**The biaxial strain in the (100) plane at which TaP (I4_1md) has the wanted volume per atom**

I looked for the biaxial strain in the (100) plane at which the volume per atom of TaP (I4_1md) hits 15.2 Å³ (tolerance 0.1 Å³), using LDA in GPAW. Runs are only available at -3, -1.5, 0, +1.5 and +3 %.

A first run at -3 % gives 14.7 Å³.

Stretching a crystal usually gives it more volume. With the current value too low, that points to 0 %, and the run there gives 15.2 Å³.

That is close enough, so the search stops after two runs.